## Matching the density of GeSb2Se4 (I-4m2) to a target through the pressure

At which pressure does the density of GeSb2Se4 (I-4m2) reach 6.45 g/cm³, within 0.03 g/cm³? Calculations with PBEsol in GPAW answer this. No setting other than 0, 2, 4, 6 and 8 GPa can be run.

The run at 0 GPa comes first and gives 5.92 g/cm³. The value so far is too low. Since pressure raises the density, the next setting is 2 GPa, which gives 6.12 g/cm³. A linear estimate from the last two runs puts the target at about 5.3 GPa, so we run the closest setting, 6 GPa, and get 6.46 g/cm³. This lies close enough to the target of 6.45 g/cm³, and the search is complete after three runs.